Using PBEsol in VASP 6.6.1, candidates among 13 crystals that contain cadmium are calculated one by one until one has a formation energy within 0.070 eV/atom of -0.748 eV/atom. Known volumes per atom of the candidates, from earlier calculations, are listed below.

| candidate | volume per atom (Å³) |
|---|---|
| Cd4Se3S (P-43m) | 27.34 |
| Cd3PbTe4 (Pm-3m) | 28.57 |
| MgCdHF3 (Cmcm) | 12.49 |
| Cd3Te2Se (Cm) | 32.11 |
| CdSnPbTeSe2 (Cm) | 27.29 |
| MgCd4Te5 (I-4m2) | 34.05 |
| ZnCdW4O10 (Amm2) | 13.73 |
| CdSnO2 (P2_1/m) | 16.90 |
| MgCd3SeS3 (R3m) | 25.03 |
| Sc2CdO4 (spinel) | 12.93 |
| MgCdO2 (P-4m2) | 13.93 |
| ZnCd2HgSe3S (Pm) | 25.95 |
| Nb2ZnCdSe7 (C2) | 26.53 |

Among crystals that contain cadmium, a larger volume per atom has mostly gone with a higher formation energy in earlier results, so the search uses this as a guide. Starting with Nb2ZnCdSe7, the result is -0.413 eV/atom. The result lies above the target, so MgCd3SeS3, whose volume per atom is smaller at 25.03 Å³, is tried. It gives -0.789 eV/atom. Match found. The search is complete after two runs.